The question here is which biaxial strain in the (0001) plane brings the minimum direct gap of GaInTe2 (P-6m2) to 1.10 eV, with a tolerance of 0.03 eV. The runs were done with r2SCANh in VASP. All calculations start from structures relaxed with PBE+D3(BJ). Only the settings -0.8, 0, +0.8 and +1.6 % are available for runs.

Our first run is at 0 %. It yields 1.16 eV. This is too high, and one run does not tell us which way to go. A second run at +0.8 % gives 0.99 eV. There is no setting that works here. The target of 1.10 eV falls between the results for 0 % and +0.8 %, two neighbouring settings, and both miss it by more than the tolerance. 0 % is nearer, at 1.16 eV. A straight-line estimate gives about +0.28 %.